Which of the 11 crystals that contain magnesium has a density within 0.20 g/cm³ of 4.35 g/cm³? I calculated the candidates in turn with PET-OMat-S, using UPET. For guidance, the table gives the known mean atomic mass of every candidate.

| candidate | structure | mean atomic mass (u) |
|---|---|---|
| Li2MgMnPd4 | R-3m | 64.9 |
| MgZn3O4 | Pm-3m | 35.6 |
| MgCu2SiS4 | Pmn2_1 | 38.5 |
| MgNb3 | Pm-3n | 75.8 |
| MgCO3 | R-3c | 16.9 |
| MgCd5Se4S2 | P3m1 | 80.5 |
| Mg3CdI2N2 | Cmm2 | 58.4 |
| Li2MgSn | Heusler | 39.2 |
| Mg3AlSi8 | R-3m | 27.0 |
| Mg2Zn | P-62m | 38.0 |
| Mg4Te2SeS | Cm | 57.9 |

Among crystals that contain magnesium, a higher mean atomic mass has generally gone together with a higher density in earlier results. The selection here is guided accordingly. For the first candidate, Mg2Zn, the density comes out as 3.21 g/cm³. Since the result is below the target, I chose a crystal with a higher mean atomic mass, namely Mg4Te2SeS (57.9 u), which gave 3.26 g/cm³. That is too low, so the next candidate should have a higher mean atomic mass: MgNb3, at 75.8 u. It gave 6.73 g/cm³. Draw a straight line through the last two points. It reaches the target at a mean atomic mass of roughly 63.5 u. Li2MgMnPd4, at 64.9 u, is the closest match left. It gives 7.39 g/cm³. Contrary to the expected trend, Li2MgMnPd4 took the result further from the target. The mean atomic mass alone does not decide the outcome. Since the result is above the target, I chose a crystal with a lower mean atomic mass, namely Mg3CdI2N2 (58.4 u), which gave 4.22 g/cm³. The result agrees with 4.35 g/cm³, which identifies this crystal as the one sought.